The task is to find the biaxial strain in the plane normal to [001] that brings the band gap of CuScO2 (P6_3/mmc) to 2.27 eV within 0.01 eV. I use PBEsol in the unnamed code for each run. The settings available to me are -3, -2.25, -1.5, -0.75 and 0 %, and nothing in between.

My first calculation is at 0 %, and the result is 2.33 eV. Starting from the extreme setting gave a value that is too high, so I move inward to -0.75 %. The result is 2.30 eV. A straight line through the last two runs reaches the target at about -1.50 %. The nearest available setting is -1.5 %, which gives 2.27 eV. This is within the tolerance, so the search ends here after three runs.